## Matching a wanted lattice parameter b within a set of crystals of space group Ccce

This brief records a search among 8 crystals of space group Ccce for a lattice parameter b of 11.7677 Å (tolerance 0.0300 Å). Each candidate is calculated in turn with CP2K 2026.2 at the PBE level. Each candidate is listed below together with its known mean atomic mass.

```
candidate  mean atomic mass (u)
Al4Pt                      60.6
PdSn4                     116.3
PtPb4                     204.8
PtSb4                     136.4
AuSn4                     134.4
PtSn4                     134.0
IrSn4                     133.4
AuSb4                     136.8
```

Among crystals of space group Ccce, a higher mean atomic mass has in earlier results mostly gone together with a larger lattice parameter b. The search makes use of this tendency.

AuSn4 is calculated first. Its lattice parameter b is 12.1135 Å. The value lies above the target. Moving to a lower mean atomic mass, the next choice is IrSn4 (mean atomic mass: 133.4 u), with the result 11.7595 Å. This crystal therefore meets the requirement, and the search concludes after two runs.